Finding the pressure that gives GaSb (zinc blende) the right mean nearest-neighbour distance

At what pressure does GaSb (zinc blende) arrive at a mean nearest-neighbour distance of 2.613 Å, give or take 0.003 Å? The search below answers this with PET-OMAD-S calculations in UPET. Runs are available at 0, 1, 2, 3 and 4 GPa and at no other settings.

To begin with, a run at 0 GPa gives 2.646 Å. It is known that pressure usually brings the atoms closer together. Since the value found so far is too high, the search shifts accordingly to 2 GPa, where the result is 2.612 Å. This result is close enough to the target of 2.613 Å, and the search stops. Judging by interpolation between the runs, exactly 2.613 Å lies at around 1.94 GPa.